The question addressed here is what biaxial strain in the (0001) plane gives InCuO2 (R-3m) a density of 6.22 g/cm³, within 0.01 g/cm³. It is answered by a sequence of PET-OMat-S calculations in UPET. Calculations are available only at the following settings: -3, -2, -1 and 0 %.

Starting at 0 %, the value obtained is 6.13 g/cm³. So far the result is too low. It is known that stretching a crystal usually lowers its density. The search therefore moves to -1 %, which yields 6.22 g/cm³. The deviation from the target is within the tolerance, and the search stops here.